At which pressure does the lattice parameter c of Co3RuSi8 (Cmmm) come to 3.7319 Å, within 0.0030 Å? Calculations with PBE in VASP are used to answer this. Calculations are available only at the following settings: 0, 2.5, 5 and 10 GPa.

The first setting tried is 0 GPa, and the value there is 3.7991 Å.

Because pressure usually shortens the lattice parameters, a value that is too high points the search towards 2.5 GPa, where the result is 3.7808 Å.

A linear estimate based on the last two runs gives about 9.2 GPa. Taking the nearest available setting, 10 GPa, the result is 3.7313 Å.

As this falls within the tolerance, the search is complete.